# Tuning the density of Ru (hcp) through the biaxial strain in the (10-10) plane

This search targets a density of 13.023 g/cm³ (within 0.030 g/cm³) for Ru (hcp) by varying the biaxial strain in the (10-10) plane. All runs use LDA in GPAW. Calculations were feasible at -1.5, -0.75, 0, +0.75 and +1.5 % and at no other setting.

The initial run at +0.75 % gives a value of 12.773 g/cm³. At this point my result was too low. It is known that stretching a crystal usually lowers its density, so the next setting I chose was 0 %, and it yielded 12.906 g/cm³.

A straight line through the last two runs reaches the target at about -0.66 %. The nearest available setting is -0.75 %, which gives 13.040 g/cm³. The result agrees with 13.023 g/cm³ within the tolerance, which concluded the search. In total I made three runs.